In this exercise we ask at which biaxial strain in its plane the minimum direct gap of GaSe (single layer) reaches 2.46 eV, within 0.03 eV. We answer it with SCAN calculations in VASP. Keep in mind that results can be obtained for 0, +0.75, +1.5 and +2.25 % only, so those are the settings we can check.

As a starting point we take +2.25 %, which gives 1.94 eV. We began at one end of the range and got a value below the target. The search can only continue in one direction now. Trying +0.75 % gives 2.27 eV. Using a linear estimate through the last two points gives about −0.11 %. The nearest setting is 0 %, and there the value is 2.45 eV. The result falls within the tolerance, so the search is finished after three runs.